The target is a volume per atom of 33.4 Å³ for SiS2 (Ibam), within 0.9 Å³. The setting to vary is the pressure. Each run uses PBE in the unnamed plane-wave code. Runs are possible only at 0, 0.9, 2.1, 4.5, 9, 15, 22.5 and 30 GPa.

Start at 2.1 GPa. The result is 23.6 Å³. At this point the value is too low. The next setting follows from a known fact: pressure lowers the volume per atom. So we take 0 GPa. This gives 33.0 Å³. The value lies within the tolerance, so we stop.